For TiSi2SnO8 (P3), the band gap depends on the pressure. Runs with PBEsol in Quantum ESPRESSO find the pressure that gives 3.550 eV, within 0.008 eV. Only the settings 0, 1.5, 3 and 4.5 GPa can be computed.

The first run, at 4.5 GPa, gives 3.704 eV. The value from the first run is too high. That run used an extreme setting, so only one direction is left. We take 3 GPa next. The result is 3.693 eV. The last step went the right way, but not far enough. The next run is at 1.5 GPa. It gives 3.676 eV. The value moved toward the target but did not reach it. So the run at 0 GPa goes further. It gives 3.545 eV. The target 3.550 eV is met within the tolerance. The search ends here. Interpolation between the runs puts exactly 3.550 eV at about 0.06 GPa.